Finding the biaxial strain in the (0001) plane that gives TiSnS4 (P3m1) the wanted mean nearest-neighbour distance

For TiSnS4 (P3m1), the task is to tune the biaxial strain in the (0001) plane until the mean nearest-neighbour distance is 2.4876 Å to within 0.0020 Å. The calculations were done with PBE+D3(BJ) in GPAW 26.7.0. Runs are limited to -2, -1, 0, +1 and +2 %, and no other settings are available.

The first setting tried is 0 %, which gives 2.4961 Å. As the value is too high and stretching a crystal usually moves its atoms apart, the search shifts to -1 %. That run gave 2.4875 Å. -1 % does it, with 2.4875 Å. The target of 2.4876 Å was reached in two runs.